Screening films with (010) faces by surface energy: a guide for beginners

In this example we have 13 films with (010) faces and want to find one whose surface energy is 0.806 J/m², within 0.040 J/m². The surface energy is calculated for one candidate at a time, using PET-MAD-S 1.6+D3(BJ) in UPET. The mean nearest-neighbour distance of each candidate is already known from earlier calculations, and the table below lists it.

| candidate | crystal structure | film | mean nearest-neighbour distance (Å) |
|---|---|---|---|
| Ba2LaNbO6(010) | C2/m | 9.2 Å | 2.150 |
| Sc2InN3(010) | Immm | 6.8 Å | 2.231 |
| AlGa3Bi2As2(010) | Cm | 6.5 Å | 2.518 |
| ZrHfO4(010) | P2_1/m | 3.4 Å | 1.966 |
| SiGeO4(010) | Cmmm | 12.3 Å | 1.787 |
| Sc4AlInN6(010) | Cmmm | 13.4 Å | 2.131 |
| Y2ScAlN4(010) | C2/m | 8.1 Å | 2.090 |
| Al2GaBSb2As2(010) | Cm | 8.0 Å | 2.311 |
| MgZnF4(010) | Cmmm | 13.5 Å | 1.961 |
| Al2Ga2InAs5(010) | Cm | 4.1 Å | 2.421 |
| Cd5Se2S3(010) | Cm | 4.2 Å | 2.482 |
| Li5AlO4(010) | Pmmn | 12.8 Å | 1.817 |
| GaIn4As5(010) | Imm2 | 10.8 Å | 2.559 |

Earlier results for films with (010) faces show that those with a larger mean nearest-neighbour distance mostly have a lower surface energy, and we can use this to guide our choice. Our first choice is Ba2LaNbO6(010). Its surface energy turns out to be 1.427 J/m². Since the result is too high, the next candidate should have a larger mean nearest-neighbour distance. Al2Ga2InAs5(010), at 2.421 Å, gives 0.709 J/m². Estimate by straight line: mean nearest-neighbour distance ≈ 2.384 Å. Next Al2GaBSb2As2(010) (2.311 Å): 0.809 J/m². That is close enough to 0.806 J/m², which makes this crystal the one we wanted. We needed three runs to find it.